Target formation energy: candidates from crystals of space group I4mm

Runs with LDA in SIESTA are made on 11 crystals of space group I4mm, one candidate at a time, to find one with a formation energy of −1.46 eV/atom to within 0.08 eV/atom.

Earlier calculations give the following values of mean nearest-neighbour distance for the candidates.

```
candidate   mean nearest-neighbour distance (Å)
ZnSn7O8                                  2.1779
Cd4SnTe2S3                               2.6737
MgSnO2                                   2.0556
ZrTiPb2O6                                2.0597
WSiGe                                    2.6178
NbWO5                                    1.8605
BaAu2AsP                                 2.6325
Ba4BiSb                                  3.5112
BaAg2AsP                                 2.6885
CdSnO2                                   2.1652
BaCu2AsP                                 2.5332
```

Among crystals of space group I4mm, a larger mean nearest-neighbour distance has mostly gone with a higher formation energy in earlier results. The search uses this as a guide.

1. A first run on Cd4SnTe2S3 returns a formation energy of −0.48 eV/atom.
2. As the result is above the target, the next candidate should have a smaller mean nearest-neighbour distance. ZnSn7O8, at 2.1779 Å, comes out at −1.52 eV/atom.

ZnSn7O8 gives −1.52 eV/atom, close enough to −1.46 eV/atom. Search closed after two runs.